At which pressure does the lattice parameter a of Tl (hcp) come to 3.6093 Å, within 0.0040 Å? This was determined from PBE calculations in SIESTA 5.4.2. Only the settings 0, 0.5, 1 and 2 GPa are accessible in the present set of runs.

The first run, at 2 GPa, gives 3.5421 Å.

At this stage the result was too low. It is known that pressure usually shortens the lattice parameters, so 0.5 GPa was chosen next, giving 3.6066 Å.

After two runs, the setting 0.5 GPa gives 3.6066 Å, which meets the target of 3.6093 Å.